The question is which biaxial strain in the (0001) plane gives Bi2TeI (R-3m) a mean nearest-neighbour distance of 3.090 Å, within a tolerance of 0.001 Å. Each step is a calculation with SevenNet-l3i5+D3(BJ), carried out in SevenNet 0.13.0. Runs are available at -2.4, -1.6, -0.8 and 0 % and at no other settings.

Starting at 0 %, the calculation returns 3.101 Å. So far the result is too high. Physics offers a guide here: stretching a crystal usually moves its atoms apart. Following that hint, the next run uses -0.8 % and yields 3.097 Å.

On a linear estimate, the target lies at about -2.20 %. The nearest setting that can be used is -2.4 %, and it gives 3.090 Å. With that, the target of 3.090 Å is met within the tolerance, and three runs turned out to be enough.